Calculations with PET-OMat-S+D3(BJ) in UPET are used to find, among 10 crystals of space group P-3m1, one whose isotopically pure lattice thermal conductivity at 300 K equals 15.12 W/(m K) within 0.50 W/(m K). One candidate is calculated at a time. The mean atomic mass, known for all candidates, is given in the table below.

\begin{tabular}{lr}
\hline
candidate & mean atomic mass (u) \\
\hline
Sc2GaN3 & 33.6 \\
Al2GaN3 & 27.6 \\
CaMg2Bi2 & 101.3 \\
BaCd2P2 & 84.8 \\
SrMg2Sb2 & 76.0 \\
CaMg2As2 & 47.7 \\
Y2SO2 & 48.4 \\
BaMg2P2 & 49.6 \\
CaMg2N2 & 23.3 \\
La2SO2 & 68.4 \\
\hline
\end{tabular}

The search draws on a tendency seen in earlier results for crystals of space group P-3m1, where those with a higher mean atomic mass mostly have a lower isotopically pure lattice thermal conductivity at 300 K. Calculated first, BaMg2P2 has an isotopically pure lattice thermal conductivity at 300 K of 6.53 W/(m K). Too low, so the search moves to a lower mean atomic mass. CaMg2N2, with 23.3 u, gives 16.79 W/(m K). The straight line through the two most recent results reaches the target at a mean atomic mass of about 27.6 u. Al2GaN3, whose mean atomic mass of 27.6 u is nearest, yields 19.61 W/(m K). Against the guiding tendency, the value for Al2GaN3 is further from the target. The search continues, taking this into account, since the mean atomic mass is not decisive on its own. To bring the result down, a crystal with a higher mean atomic mass is chosen, namely Y2SO2 at 48.4 u, and it yields 15.30 W/(m K). The search therefore ends with this crystal, having required four runs in total.